Let's search 10 crystals of two elements for one whose Debye temperature comes to 435.3 K, within 20.0 K, calculating one candidate at a time with rev-vdW-DF2 in CP2K. From earlier calculations we already know the mean nearest-neighbour distance of each candidate:

```
candidate             mean nearest-neighbour distance (Å)
BaAl2 (cubic Laves)                                3.1949
Rb2Te (antifluorite)                               3.6904
GeO2 (rutile)                                      1.9063
CeO2 (fluorite)                                    2.3656
SnC (zinc blende)                                  2.2135
OsSi (CsCl type)                                   2.5596
LaSn3 (Cu3Au type)                                 3.4479
YAl2 (cubic Laves)                                 2.9402
YPd3 (Cu3Au type)                                  2.9022
NbN (WC type)                                      2.2381
```

So for crystals of two elements, earlier results say the mean nearest-neighbour distance and the Debye temperature mostly move in opposite directions. A larger mean nearest-neighbour distance tends to mean a lower Debye temperature, and we pick on that basis. Our first calculation is for Rb2Te, which comes to 120.0 K. This undershoots. The search turns to YPd3, whose mean nearest-neighbour distance is smaller at 2.9022 Å. The result is 316.6 K. Drawing a straight line through these two points, the target falls near a mean nearest-neighbour distance of 2.4263 Å. Closest among the remaining crystals is CeO2 (2.3656 Å), which gives 427.5 K. That matches 435.3 K, so the search ends here after three runs.